### Adjusting the biaxial strain in the plane normal to [001] to reach a required pressure of WGe (rock salt)

The aim is to find the biaxial strain in the plane normal to [001] that brings the pressure of WGe (rock salt) to −5 GPa, with a tolerance of 1 GPa. Runs were done with r2SCAN in the unnamed plane-wave code. Calculations can be carried out at -2.17, -1.5, +0.46 and +1.88 % only.

The first run, at +0.46 %, gives −1 GPa. The value so far is too high. Since stretching a crystal lowers the pressure in it, the next run uses +1.88 %, which gives −5 GPa. The result is close enough to the target of −5 GPa, and two runs were needed in total.